We sought the strain along [0001] under uniaxial stress at which the volume per atom of Ni2Cu4Pt (R3m) reaches 11.94 Å³, within 0.01 Å³, using EAM calculations in LAMMPS. Only the settings -1, 0, +1 and +2 % can be computed.

The initial run at −1 % resulted in 11.81 Å³.

So far the result is too low. It is known that stretching a crystal usually gives it more volume. The search therefore moves to +1 %. There the value is 11.94 Å³. This lies within the tolerance of the target value. No further runs are needed.